**The share of Sb replaced by As at which LaSb (rock salt) attains a prescribed volume per atom**

The aim is to find the share of Sb replaced by As at which the volume per atom of LaSb (rock salt) reaches 28.0 Å³ within 0.2 Å³. Each run uses LDA in Quantum ESPRESSO. Only the settings 0, 25, 50, 75 and 100 % are available for calculation.

Run 1 is at 75 % and gives 29.2 Å³.

This is above the target. Since one run gives no direction, a second is made at 25 %. The result is 31.6 Å³.

From a straight line through the last two results, the target lies at about 100 %. The next run is at 100 % and gives 27.9 Å³.

The deviation from 28.0 Å³ is within the tolerance. In total, the search took three runs.

All runs described above are collected in the following table in chronological order.

```
share replaced (%)  volume per atom (Å³)
75                                  29.2
25                                  31.6
100                                 27.9
```